The search covers 9 cadmium-doped crystals, looking for a change in volume per atom of 2.001 % within 0.070 %. I calculated the change in volume per atom for one candidate at a time, with BEEF-vdW in VASP 6.6.1. Here is the distance to the site's neighbours of each candidate, taken from earlier calculations:

\begin{tabular}{lrrr}
\hline
candidate & crystal structure & defect & mean distance to neighbours (Å) \\
\hline
SiO2 & P3\_221 & Cd-doped, cell of 54 atoms & 2.1056 \\
GaFe3 & Cu3Au type & Cd-doped, cell of 32 atoms & 2.6693 \\
AlNi & CsCl type & Cd-doped, cell of 32 atoms & 2.6707 \\
CoSi2 & fluorite & Cd-doped, cell of 48 atoms & 2.6370 \\
Fe & fcc & Cd-doped, cell of 27 atoms & 2.6354 \\
TiAlCu2 & Heusler & Cd-doped, cell of 32 atoms & 2.7075 \\
AlNi7 & Fm-3m & Cd-doped, cell of 32 atoms & 2.6033 \\
Ti & hcp & Cd-doped, cell of 36 atoms & 2.9389 \\
Al2Pt & antifluorite & Cd-doped, cell of 24 atoms & 2.7133 \\
\hline
\end{tabular}

A helpful pattern from earlier work on cadmium-doped crystals is that those with a larger distance to the site's neighbours mostly have a smaller change in volume per atom. We can use that to decide which candidate to try. I started with Cd-doped TiAlCu2, which gives 1.297 %. Since the value falls short, the next candidate is Cd-doped AlNi7, whose distance to the site's neighbours of 2.6033 Å is smaller. The result is 2.015 %. That is close enough to 2.001 %, so the search stops with this crystal.